Among 10 crystals of space group C2/m, the target is a maximum atomic spin moment of 1.005 μB to within 0.100 μB. Calculations use PBEsol in VASP and treat one candidate at a time. The structures had been relaxed with PBE before these calculations.

The candidates and their densities of states near the Fermi level, as obtained in earlier calculations, are as follows.

```
candidate  DOS within 0.2 eV of the Fermi level (states/eV per atom)
Na2CrFeF6                                                       0.69
Cr3Se4                                                          0.34
Co3Pd                                                           1.06
FeCo2Ni                                                         1.09
Sr2RuSnO6                                                       0.50
CrAl8W                                                          0.43
Cr3Te4                                                          0.35
Ni2Au                                                           1.56
Co3NiCu2                                                        1.36
Fe3Ni4                                                          0.98
```

Earlier results show a trend for crystals of space group C2/m. Those whose density of states near the Fermi level is higher mostly have a smaller maximum atomic spin moment, and this guides the selection.

1. The search begins with Fe3Ni4, which gives 2.646 μB.
2. That is too high, so a crystal with a higher density of states near the Fermi level comes next: Ni2Au, with a density of states near the Fermi level of 1.56 states/eV per atom. It gives 0.663 μB.
3. The last two results, on a straight line, place the target near a density of states near the Fermi level of 1.46 states/eV per atom. We take Co3NiCu2, the closest of the rest at 1.36 states/eV per atom, and obtain 1.654 μB.

After three runs, the search ends without a match. The results and the guiding rule place the required density of states near the Fermi level between 1.36 states/eV per atom and 1.56 states/eV per atom, but no untried candidate falls in that interval. The nearest value came from Ni2Au, with 0.663 μB.